### GaCuS2 (P4/mmm): tuning the maximum zone-centre phonon frequency without LO shift through the strain along [001] under uniaxial stress

The task is to find the strain along [001] under uniaxial stress that brings the maximum zone-centre phonon frequency without LO shift of GaCuS2 (P4/mmm) to 282.2 cm⁻¹, within 2.0 cm⁻¹. Each run is a calculation with PBEsol in SIESTA. The choice of setting is limited. A run can be made at 0, +1, +2 and +3 % only.

At 0 %, the starting point, the value is 324.3 cm⁻¹.

The value from the first run is too high. That run used the outermost setting, so nothing lies further in that direction. We therefore turn to +2 %, and obtain 293.4 cm⁻¹.

Drawing a straight line through the last two points, we expect the target near +2.7 %. The run at +3 %, the nearest setting, gives 282.6 cm⁻¹.

That value falls within the tolerance, and the search stops here.

All runs are collected in the following table. They appear in the order of calculation.

```
strain (%)  max. phonon at Γ, no LO shift (cm⁻¹)
0                                          324.3
2                                          293.4
3                                          282.6
```